I searched for the pressure that gave AlB3As4 (Imm2) a mean nearest-neighbour distance of 2.0535 Å within 0.0010 Å, calculating each setting with GFN1-xTB in tblite 0.8.0. Runs were possible at 0, 1.5, 3 and 4.5 GPa and at no other settings.

Starting at 0 GPa, I got 2.0643 Å. With the result too high, I used the fact that pressure usually brings the atoms closer together to pick the side of the next step. 3 GPa gave 2.0511 Å. Between 0 GPa and 3 GPa the result crossed the target, so I picked 1.5 GPa in that range. The result was 2.0576 Å. In the end there was no suitable setting. The target of 2.0535 Å fell between the results of 1.5 GPa and 3 GPa, adjacent settings whose values both lay outside the tolerance. The nearer one was 3 GPa, with 2.0511 Å, and a linear estimate placed the target near 2.4 GPa.